Among 11 crystals of space group I-42m that contain tellurium, one is sought whose transverse speed of sound equals 1.1 km/s within 0.1 km/s. The candidates are calculated one after the other with PBEsol in VASP 6.6.1. The mean nearest-neighbour distance of each candidate is known from earlier calculations and is listed below.

| candidate | mean nearest-neighbour distance (Å) |
|---|---|
| NbCu3Te4 | 2.56 |
| Zn2AlAgTe4 | 2.64 |
| Rb2HgSnTe4 | 3.02 |
| Mg2AlAuTe4 | 2.68 |
| CdCu2SiTe4 | 2.58 |
| Zn2AlAuTe4 | 2.64 |
| In4GeSb2Te | 2.71 |
| In4GeP2Te | 2.62 |
| TlAgHg2Te4 | 2.78 |
| Zn4TeSe2S | 2.40 |
| In4GeBi2Te | 2.74 |

Among crystals of space group I-42m that contain tellurium, the transverse speed of sound has in earlier results mostly fallen as the mean nearest-neighbour distance rises, and the search is guided accordingly.

Starting with In4GeBi2Te, the calculated transverse speed of sound is 1.6 km/s.

Since the value is too high, a candidate with a larger mean nearest-neighbour distance is chosen, namely Rb2HgSnTe4 (3.02 Å). The calculation gives 1.2 km/s.

As this agrees with the target value of 1.1 km/s within the tolerance, this crystal is the one sought.